## Which of the single layers has the ionisation energy we are after

Which of the 12 single layers has an ionisation energy of 5.392 eV, give or take 0.080 eV? I checked one candidate at a time with PBE calculations in PySCF 2.15.1. The crystal structures were relaxed with r2SCAN before these calculations. Here is the band gap for each candidate, taken from earlier calculations:

```
candidate    band gap (eV)
InI3                  1.85
InCl3                 3.89
Bi2S3                 1.06
Bi2Sb4Te9             0.68
HfPtS4                0.98
Bi2Te3                0.90
SnSe2                 0.84
Bi2Sb4TeSe8           0.59
Bi2Sb4Se9             0.54
HfPt2SnS8             1.08
Bi2Se3                0.87
InBr3                 3.07
```

The guide here was a trend from earlier results for single layers, in which a larger band gap mostly comes with a higher ionisation energy.

1. First up was InI3, with a result of 6.351 eV.
2. Too high, so I picked Bi2Sb4Te9, whose band gap of 0.68 eV is smaller. Its result was 5.116 eV.
3. Drawing a straight line through the last two points suggests a band gap of roughly 0.94 eV. The closest remaining candidate is Bi2Te3, at 0.90 eV, which gave 5.409 eV.

That puts it within the tolerance, so I stopped the search with this crystal.